# Reaching a chosen band gap in Si3Ge3N8 (P-6) by adjusting biaxial strain in the (0001) plane

The question here concerns Si3Ge3N8 (P-6): what biaxial strain in the (0001) plane brings its band gap to 2.999 eV, give or take 0.040 eV? Calculations with PBE, carried out in VASP, provide the answer. Runs can be made at -2, -1, 0, +1 and +2 %, but not at values in between or beyond these.

The search opens with a run at +1 %, and the result is 2.770 eV.

The result is too low, but a single run leaves the direction open. A second calculation at -1 % gives 3.183 eV.

If the last two results are joined by a straight line, the target falls at about -0.1 %. The closest setting on offer is 0 %, which gives 3.002 eV.

The result is close enough to the target value of 2.999 eV to fall within the tolerance, and the search is complete after three runs.

To close this part, the table below summarizes every run in the sequence in which it was carried out.

```
strain (%)  band gap (eV)
1                   2.770
-1                  3.183
0                   3.002
```